Calculations with PET-OMat-S+D3(BJ) in UPET were used to find at which strain along [001] under uniaxial stress the density of MoTeS (Cm) came to 6.542 g/cm³, within 0.007 g/cm³. The calculations could be set up only at the following settings: 0, +1.5, +3 and +4.5 %.

The first calculation was done at 0 % and gave 6.684 g/cm³.

At this point the result was too high. It is known that stretching a crystal usually lowers its density, so the search moved to +1.5 %. This gave 6.639 g/cm³.

A straight line through the last two runs reached the target at about +4.7 %. The nearest available setting was +4.5 %, which gave 6.546 g/cm³.

Since this lay within the tolerance, the search was complete.

Every run mentioned above appears in the table below, in the order it was made.

```
strain (%)  density (g/cm³)
0                     6.684
1.5                   6.639
4.5                   6.546
```